Calculations with PBE in FLEUR, made for one candidate at a time, are to find which of 11 crystals of four elements has an effective electron mass of 0.52 mₑ, within 0.02 mₑ. The structures entering these calculations are those obtained earlier by relaxation with PBEsol. The band gap of every candidate is known from previous calculations and is collected in the following table.

| candidate | band gap (eV) |
|---|---|
| Cs2LiAlH6 (Fm-3m) | 2.3 |
| YSc2InN4 (I4/mmm) | 0.7 |
| KNaHCl (I-4m2) | 3.8 |
| Zn2Al3InO8 (R-3m) | 2.9 |
| MgCdHgTe3 (P3m1) | 0.4 |
| SrLiIn3P4 (P-43m) | 0.5 |
| Mg2Zn3CdO6 (R3) | 1.3 |
| CsRbGe2Cl6 (P4/mmm) | 0.6 |
| CaMgZnO3 (P3m1) | 1.9 |
| SiGe2SnO8 (Pmmm) | 1.6 |
| CsKSnCl6 (F-43m) | 2.6 |

Since earlier results for crystals of four elements mostly pair a larger band gap with a larger effective electron mass, the candidates are chosen accordingly.

The first candidate is SrLiIn3P4, whose effective electron mass comes out as 0.06 mₑ. The result is too low. The next candidate therefore has a larger band gap: CsKSnCl6, at 2.6 eV, which gives 0.51 mₑ. With this result the search is complete after two runs, and this crystal is the one sought.